The search looks among 10 crystals of space group P3m1 that contain selenium for one with a lattice parameter a of 4.189 Å, within 0.010 Å. Each candidate is calculated in turn with CHGNet 0.3.0 in the chgnet package.

The mean atomic mass of each candidate is already known. It is listed below.

```
candidate   mean atomic mass (u)
FeCuSeO                    53.59
Zn2SeS                     60.45
Cd2HgSeS2                  94.75
Ca2Zn2SeS3                 48.26
MgZnSeS                    50.18
MgCdSeS                    61.94
Cd4HgSe5                  104.51
Zn2BeTeSe2                 70.89
ZnHgSeS                    94.25
Ge2SnTeSe2                 91.59
```

Earlier results for crystals of space group P3m1 that contain selenium suggest a rule. A higher mean atomic mass mostly comes with a larger lattice parameter a. Candidates were chosen with this in mind.

1. The first calculation, for Cd4HgSe5, gives 4.377 Å.
2. The result is above the target. So the next candidate has a lower mean atomic mass: Ge2SnTeSe2, at 91.59 u. It gives 4.194 Å.

This crystal is therefore the one sought.